Goal for ScV2BrN2 (P-6m2): find the strain along [1-100] under uniaxial stress at which its density reaches 5.407 g/cm³, within 0.008 g/cm³. We calculate this with PBEsol in VASP. The available settings are limited to 0, +1.5, +3 and +4.5 %, and the answer must be sought among these.

We started at +3 % and got 5.464 g/cm³. With the value too high and knowing that stretching a crystal usually lowers its density, we step over to +4.5 %. That run gives 5.412 g/cm³. Close enough to 5.407 g/cm³, so we're done.